We look for a crystal with a minimum direct gap of 3.2 eV, give or take 0.1 eV, among 8 crystals that contain indium. The calculations use r2SCAN in VASP and are done for one candidate at a time. A relaxation with PBEsol preceded these calculations and provided the crystal structures. The following table gives the known mean atomic mass of each candidate.

| candidate | structure | mean atomic mass (u) |
|---|---|---|
| Y2GaInO6 | P-6m2 | 45.83 |
| Y2ScInN4 | P2/m | 49.20 |
| AlIn6As3P4 | R3m | 76.04 |
| Ga3In2As5 | R3m | 81.34 |
| ScInN2 | P2/m | 46.95 |
| YIn3N4 | Pmmm | 61.17 |
| GaInAsP | Pm | 72.61 |
| GaInTe5 | I-4 | 117.51 |

We can be guided by a trend seen before in crystals that contain indium: those with a higher mean atomic mass mostly have a smaller minimum direct gap.

Our first choice is Y2ScInN4, which gives 1.2 eV.

The value falls short, which points to a crystal with a lower mean atomic mass. For Y2GaInO6 (mean atomic mass 45.83 u) the calculation yields 3.2 eV.

This crystal meets the requirement, and we stop here after two runs.